Calculations with LDA in VASP, made one candidate at a time, are used to find which of 15 crystals of space group R3m reaches a volume per atom of 14.7 Å³, within 0.7 Å³. Each candidate comes with a known mean atomic mass, listed here:

```
candidate   mean atomic mass (u)
InGaZnO4                    44.8
MgGa5P4                     49.7
GaAlSb2                     85.1
Zn3CdSe3S                   72.2
AgAuSeS                    104.0
InAgAsI                    106.1
Ga4InP5                     54.9
SnPbBi2                    186.0
ScAlMgO4                    22.9
Al4SnC2                     35.8
CdPbS2                      95.9
BiSb3S6                     76.7
Ga4TeSe2S                   74.6
Si3C                        24.1
AlGa4Bi3P2                  99.5
```

Looking at earlier results for crystals of space group R3m, a higher mean atomic mass generally comes with a larger volume per atom. This trend, limited to crystals of space group R3m, shapes the search. We start with MgGa5P4, which gives 21.0 Å³. Since the value is above the target, a crystal with a lower mean atomic mass comes next. ScAlMgO4, whose mean atomic mass is 22.9 u, yields 10.5 Å³. Joining the last two results with a straight line gives a mean atomic mass of about 33.6 u for the target, and among the remaining crystals Al4SnC2 (35.8 u) lies nearest. Its result is 15.0 Å³. This crystal is the one the search set out to find.